Which of these 12 crystals that contain selenium has an elastic constant C33 of 36.0 GPa, within 0.8 GPa? I calculate the elastic constant C33 one candidate at a time, with rVV10 in VASP 6.6.1.

Each candidate's volume per atom, taken from earlier calculations, is shown below.

| candidate | volume per atom (Å³) |
|---|---|
| MgGa2Se4 (R-3m) | 25.241 |
| WMoSe2S2 (P-6m2) | 19.957 |
| ZrTeSe (P6_3mc) | 29.184 |
| WSe2 (P6_3/mmc) | 21.521 |
| PtSe2 (CdI2 type) | 21.918 |
| CdCoSe2 (P-4m2) | 24.429 |
| MoSe2 (R3m) | 21.371 |
| MoSe2 (P6_3/mmc) | 21.417 |
| Ga4TeSeS2 (P3m1) | 25.455 |
| Ge4Se3S (R3m) | 24.074 |
| MgSc2Se4 (R-3m) | 28.065 |
| Ga4TeSe3 (P3m1) | 27.323 |

My choice follows earlier results for crystals that contain selenium, in which the elastic constant C33 is mostly lower where the volume per atom is larger.

I begin with MoSe2 (P6_3/mmc) and get an elastic constant C33 of 56.0 GPa. Too high. Moving to a larger volume per atom, the next choice is Ga4TeSe3 (27.323 Å³), which yields 37.8 GPa. The last two results, joined by a straight line, point to a volume per atom of about 27.907 Å³. I pick MgSc2Se4, at 28.065 Å³, and get 38.0 GPa. MgSc2Se4 went the wrong way, contrary to the rule of thumb. The volume per atom does not decide everything. The search goes on. Since the value is too high, a crystal with a larger volume per atom is chosen next. This is ZrTeSe, with 29.184 Å³, and it gives 36.3 GPa. This crystal meets the target. Done after four runs.